The task is to find which of 15 crystals that contain tantalum has a minimum direct gap of 4.7 eV, within 0.1 eV. The minimum direct gap is calculated for one candidate at a time with LDA in SIESTA.

Values of formation energy for each candidate, from earlier calculations, are listed below.

```
candidate	formation energy (eV/atom)
Ba2YTaF12 (C222)	-4.1049
Cs2RbTaO8 (I-42m)	-1.8488
Na2TaNbO6 (R-3)	-3.0637
Li2TaNbO6 (P4/mmm)	-2.8916
TaPb2BiO6 (Pmm2)	-1.9906
Ba3Ta2SnO9 (P-3m1)	-3.2020
TaNbAg2O6 (R3)	-2.3607
TaNO (P2_1/c)	-2.5198
Rb3TaNb2O9 (Cm)	-3.0021
TaFeSb (half-Heusler)	-0.3256
Ba3CaTa2O9 (P-3m1)	-3.5949
NaTaSe3 (R3c)	-0.7345
TaCu3S4 (P-43m)	-0.6469
Ca2YTaF12 (C222)	-4.0658
Ta2PdBr3N3 (Cm)	-0.9211
```

The selection uses a trend from earlier results for crystals that contain tantalum: where the formation energy is higher, the minimum direct gap is mostly smaller. The first candidate is Ta2PdBr3N3. Its minimum direct gap comes out as 0.8 eV. The result falls short of the target. The next candidate has a lower formation energy: Ba2YTaF12 (−4.1049 eV/atom), which gives 4.7 eV. The crystal therefore matches the target, and no further candidates are needed.